Our goal was a density of 9.11 g/cm³, within 0.01 g/cm³, for GaCo (CsCl type). The question was which strain along [111] under uniaxial stress gave this, and we found out by calculation with PBEsol in SIESTA. We could only run calculations at -1.6, -0.8, 0, +0.8 and +1.6 %, so we limited the search to these settings.

We began with a run at +0.8 %, which gave 9.15 g/cm³.

We were too high at this stage. Since stretching a crystal usually lowers its density, we moved to +1.6 %, on the side that should correct this. That run gave 9.11 g/cm³. That was close enough, and the search ended here.